Among 10 crystals of space group P4/mmm that contain platinum I want to find one with a maximum atomic spin moment of 2.78 μB, within 0.05 μB. The maximum atomic spin moment is computed with PBEsol in SIESTA 5.4.2 for one candidate after another. These values rest on structures that had already been relaxed, using PBE rather than the present method. Here is the density of states near the Fermi level of each candidate, as found in earlier calculations.

```
candidate,DOS within 0.2 eV of the Fermi level (states/eV per atom)
Fe5Co3Pt2,0.7
NiPt,1.5
Mn5Co3Pt2,0.8
FeNiPt2,0.8
Fe3Pd2Pt,0.7
CoPt,1.2
FeCoNi5Pt,1.2
Fe2Co2NiPt,0.9
Fe4Co3Pt,0.9
Mn5Pt2Re,0.8
```

Earlier results for crystals of space group P4/mmm that contain platinum show that those with a higher density of states near the Fermi level mostly have a smaller maximum atomic spin moment. I use this to guide my choice.

1. I start with FeNiPt2, whose maximum atomic spin moment comes out at 3.18 μB.
2. That is too high, so I turn to a crystal with a higher density of states near the Fermi level: Fe2Co2NiPt, at 0.9 states/eV per atom. It gives 2.76 μB.

That meets the target 2.78 μB within the tolerance, so the search ends with this crystal.